Goal: a formation energy of −1.73 eV/atom, within 0.09 eV/atom, among 11 crystals that contain germanium. The formation energy comes from r2SCAN calculations in VASP, one candidate at a time. For each candidate, the table below lists the mean nearest-neighbour distance from earlier calculations.

```
candidate,mean nearest-neighbour distance (Å)
GeSnSeS (R3m),2.673
GeSn4C3 (P-4m2),2.270
Ge2BiSb3Te8 (Pm),2.882
Zn4Si3GeAs8 (C2),2.368
Cd4SiGeO8 (P2/m),1.979
MgZnGeO4 (Cm),1.811
Si7Ge2Sn7 (P3m1),2.529
ZrGe3O8 (Immm),1.909
Mg3Si2GeSb6 (P31m),2.625
GeSnTe2 (R-3m),3.051
Mg2Ge2SbAs3 (C2),2.507
```

The choice is guided by earlier results for crystals that contain germanium. In these, crystals with a larger mean nearest-neighbour distance mostly also have a higher formation energy.

The first candidate is GeSn4C3, and its formation energy comes out as 0.71 eV/atom.

The result is above the target. I turn to a crystal with a smaller mean nearest-neighbour distance, MgZnGeO4 (1.811 Å), which gives −2.00 eV/atom.

A straight line through the last two results puts the target at a mean nearest-neighbour distance of about 1.857 Å. Of those left, ZrGe3O8 comes nearest (1.909 Å). It gives −2.24 eV/atom.

The result for ZrGe3O8 goes against the guide, so mean nearest-neighbour distance cannot be the only factor. The search continues from here. Since the value is too low, a larger mean nearest-neighbour distance is needed. Cd4SiGeO8 has 1.979 Å and gives −1.70 eV/atom.

So this is the crystal that fits the target of −1.73 eV/atom. The search ends after four runs.